At which strain along [1-100] under uniaxial stress does the uniaxial stress of CuAuSn2 (P-3m1) come to -0.88 GPa within 0.09 GPa? This was determined from a series of PET-OMAD-S calculations performed with UPET 0.3.1. Runs are available at -1.5, -0.75, +0.75 and +1.5 % and at no other settings.

The first run, at +0.75 %, gives 0.44 GPa. The current value is too high. As more stretching needs more tensile stress, the appropriate next setting is -0.75 %, and this yields -0.47 GPa. A linear estimate based on the last two points places the target near -1.43 %. We therefore ran at -1.5 %, the closest setting available, and obtained -0.93 GPa. The target of -0.88 GPa is met at -1.5 %, where the value is -0.93 GPa. This required three runs in total.